# Screening crystals of space group I-4 for a target band gap

Here the question is which crystal among 9 crystals of space group I-4 reaches a band gap of 1.5 eV, within 0.1 eV. We calculate the band gap candidate by candidate with PBE+D3(BJ) in Quantum ESPRESSO. The structures entering these calculations come from an earlier relaxation with PBEsol. For each candidate we already know the mean atomic mass, as listed below.

| candidate | mean atomic mass (u) |
|---|---|
| AlGaIn2Sb4 | 102 |
| Ga2CdSe4 | 81 |
| SiPbS4 | 61 |
| SiGeS4 | 38 |
| Al4SbAs2P | 51 |
| AlBiO4 | 50 |
| Al5As4P | 47 |
| Al2CuAgSe4 | 68 |
| SiSnS4 | 46 |

For crystals of space group I-4, earlier results suggest that a higher mean atomic mass mostly goes with a smaller band gap. This trend helps us decide which candidate to try next. The first candidate is AlGaIn2Sb4, and the calculation gives 0.2 eV. The result lies below the target. Following the rule of thumb, we pick a crystal whose mean atomic mass is lower, namely Al2CuAgSe4 (68 u), and obtain 1.0 eV. A straight line through the last two results puts the target at a mean atomic mass of about 47 u. Nearest remaining: Al5As4P (47 u), which gives 1.5 eV. This crystal is therefore the one we were looking for, and the search ends here.